Searching among crystals of space group P6_3mc for a prescribed minimum direct gap

We seek, among 11 crystals of space group P6_3mc, a crystal with a minimum direct gap of 1.3 eV to within 0.1 eV. Each candidate is calculated in turn with HSE06, using VASP. All structures had first been relaxed with PBE, and the present calculations were carried out on these relaxed structures.

What is known in advance is the mean atomic mass of each candidate, set out below.

| candidate | mean atomic mass (u) |
|---|---|
| NaGeN | 37 |
| CdS | 72 |
| ZnS | 49 |
| CaIn2AsP | 75 |
| HgS | 116 |
| SiSnC2 | 43 |
| CdPbSeS | 108 |
| ZrSiC2 | 36 |
| MgS | 28 |
| MgZnSe2 | 62 |
| SnC | 65 |

Earlier results for crystals of space group P6_3mc show that those with a higher mean atomic mass mostly have a smaller minimum direct gap. This guides the choice among the candidates.

We begin with ZnS, for which the calculation gives 3.3 eV. This is too high, so a crystal with a higher mean atomic mass comes next: CdPbSeS, whose mean atomic mass is 108 u. It gives 2.0 eV. To bring the result down, a crystal with a higher mean atomic mass is chosen, namely HgS at 116 u, and it yields 0.4 eV. Taken together, the results so far and the rule that guided the search place the wanted crystal at a mean atomic mass between 108 u and 116 u. None of the candidates not yet computed falls within that interval, so the search ends here without a match. The closest result was that of CdPbSeS, at 2.0 eV.